On the biaxial strain in the (001) plane needed for a given density in FeB (Pnma)

Calculations with PBEsol in VASP 6.6.1 are used to find at which biaxial strain in the (001) plane the density of FeB (Pnma) comes to 7.02 g/cm³, within 0.01 g/cm³. Runs could be performed at -1.6, -0.8, 0, +0.8 and +1.6 % and at no other settings.

At 0 %, the first run yields 7.16 g/cm³. Here the value was too high, and stretching a crystal usually lowers its density. The next setting chosen on that basis was +0.8 %, giving 7.09 g/cm³. On a straight line through the two latest results, the target falls at about +1.60 %, and the run at +1.6 %, the nearest available setting, gives 7.02 g/cm³. Since this is within the tolerance of the target value, the search was complete after three runs.

Listed below, in order of execution, are all the runs discussed so far.

| strain (%) | density (g/cm³) |
|---|---|
| 0 | 7.16 |
| 0.8 | 7.09 |
| 1.6 | 7.02 |